**Locating a crystal with a given formation energy among crystals that contain zirconium**

Among 11 crystals that contain zirconium, which one has a formation energy of -1.097 eV/atom, to within 0.100 eV/atom? Each candidate is calculated in turn with r2SCAN, using the unnamed code.

The table below lists the volume per atom of every candidate, taken from earlier calculations.

| candidate | volume per atom (Å³) |
|---|---|
| ZrPd7As2 (I4/mmm) | 16.5 |
| ZrSi2 (Cmcm) | 16.8 |
| Zr3Hf3N8 (Imm2) | 13.4 |
| Zr2TiNbN4 (P4/mmm) | 11.2 |
| Zr2GeO6 (P-3m1) | 10.4 |
| ZrTlCuN2 (P-4m2) | 18.1 |
| ZrHf3Si4Se2S2 (I4mm) | 17.8 |
| Zr2V2WMo (C2/m) | 17.4 |
| ZrW2N3 (I4/mmm) | 10.7 |
| Zr3TiO8 (I-42m) | 11.1 |
| Zr2PC (P-3m1) | 15.7 |

Among crystals that contain zirconium, a larger volume per atom has mostly gone with a higher formation energy in earlier results. This helps us decide which candidate to try. Our first candidate, Zr3TiO8, gives -3.629 eV/atom. Too low. A larger volume per atom should help, so ZrTlCuN2 is next, with a volume per atom of 18.1 Å³. It gives -0.379 eV/atom. From a straight line through the two most recent results, we need a volume per atom of about 16.6 Å³. ZrPd7As2, with 16.5 Å³, is the closest of the remaining candidates and gives -0.575 eV/atom. This is too high, so the next candidate should have a smaller volume per atom: Zr2PC, with 15.7 Å³. It gives -1.096 eV/atom. This crystal meets the requirement, so no further candidates need to be checked.